## On the volume per atom required for a given pressure in TiNi (CsCl type)

At which volume per atom does the pressure of TiNi (CsCl type) reach -8 GPa, within 2 GPa? This was determined by PBEsol calculations in VASP 6.6.1. Only the following settings can be computed: 11.931, 12.717, 13.111, 13.34, 13.897 and 14.422 Å³.

The search begins at 14.422 Å³, where the result is -14 GPa. So far the value is too low. It is known that a smaller volume means a higher pressure. The search therefore continues with 13.897 Å³, and the result is -9 GPa. This value meets the target within the tolerance, and the search is therefore complete.